### A screen of crystals that contain strontium for a chosen transverse speed of sound

The task was to find a crystal with a transverse speed of sound of 1.50 km/s, within 0.06 km/s, among 14 crystals that contain strontium. Calculations used PET-OMAD-S in UPET 0.3.1, one crystal after another. We started from earlier results. The table gives the mean nearest-neighbour distance for each candidate.

```
candidate            mean nearest-neighbour distance (Å)
NaSrP (P-62m)                                     2.9884
Sr3Ca3V4O14 (Cmmm)                                2.0375
SrCaMg4Sb4 (C2/m)                                 2.9253
SrCaW2O8 (I-4)                                    1.9119
SrMgCuSb2 (P3m1)                                  2.8373
SrCa3Br2N2 (Pm)                                   2.6028
SrCuPdGe2 (I-4m2)                                 2.6445
SrH2 (Pnma)                                       2.4444
Sr2CaSbN (P4/mmm)                                 2.6959
SrHg (CsCl type)                                  3.3898
SrRh2 (cubic Laves)                               2.8466
Sr5Ge3H (I4/mcm)                                  2.6820
SrCaTe2 (P4/mmm)                                  3.2307
SrCl2 (fluorite)                                  2.9911
```

For crystals that contain strontium, earlier data linked mean nearest-neighbour distance and transverse speed of sound. A larger mean nearest-neighbour distance mostly came with a lower transverse speed of sound. That guided which candidate we tried.

First came NaSrP. Its transverse speed of sound was 2.99 km/s. Too high. The next candidate needed a larger mean nearest-neighbour distance. SrHg had 3.3898 Å and gave 1.52 km/s. With 1.52 km/s, SrHg was close enough to 1.50 km/s. The search used two runs.